At what share of Mo replaced by Ag is the density of states near the Fermi level of NbWMo (P3m1) equal to 0.525 states/eV per atom, within 0.010 states/eV per atom? We answer with PBE runs in VASP. The geometries come from an earlier relaxation with another method, r2SCAN. We may compute the crystal at 0, 11.11, 16.67 and 25 % and at no other setting.

A first run at 25 % yields 0.733 states/eV per atom.

An end setting was used first and its value is too high. Only one side is left to search, and 16.67 % comes next, with 0.675 states/eV per atom.

Right direction, but not far enough. Going on to 0 % gives 0.520 states/eV per atom.

This is within the tolerance, and the search stops here, after three runs.

By interpolating between runs, the value 0.525 states/eV per atom itself falls at about 0.54 %.

The table below collects each run in turn, from first to last.

\begin{tabular}{lr}
\hline
share replaced (\%) & DOS within 0.4 eV of the Fermi level (states/eV per atom) \\
\hline
25 & 0.733 \\
16.67 & 0.675 \\
0 & 0.520 \\
\hline
\end{tabular}